The question here is simple: which biaxial strain in the (010) plane gives Ba2ZnBi2 (Ibam) a mean nearest-neighbour distance of 3.102 Å, to within 0.004 Å? We answer it step by step with PBE calculations in Quantum ESPRESSO. Runs are possible at -3, -1.5, 0, +1.5 and +3 %, and at no other settings in between or beyond these.

At +1.5 %, the first run comes out at 3.120 Å. At the moment the value is too high. It helps to recall that stretching a crystal usually moves its atoms apart. Following this, we choose -1.5 %, and the result is 3.083 Å.

The last two runs define a straight line, which crosses the target near 0.0 %. The closest setting on offer is 0 %. It gives 3.101 Å. This is near enough to 3.102 Å, so we stop after three runs.